## Determination of the biaxial strain in the (001) plane that yields a target minimum direct gap in SnO2 (rutile)

The aim is to identify the biaxial strain in the (001) plane for which SnO2 (rutile) exhibits a minimum direct gap of 1.86 eV within 0.02 eV. The calculations employ r2SCAN as implemented in VASP 6.6.1. Runs could be performed exclusively at -2.4, -1.6, -0.8 and 0 %, and no intermediate settings were considered.

At -0.8 %, the first result is 1.80 eV.

The first value is below the target, and a single point cannot show the trend. A run at -2.4 % therefore follows, giving 1.97 eV.

From a linear estimate through the last two points, the target is expected near -1.36 %. We therefore run at -1.6 %, the closest available setting, and obtain 1.89 eV.

Although -1.6 % and -0.8 % are neighbouring settings whose results enclose the target of 1.86 eV, both remain outside the tolerance. The search therefore ends without a match. The closest result, 1.89 eV, belongs to -1.6 %, and interpolation suggests that the target would be reached at about -1.33 %.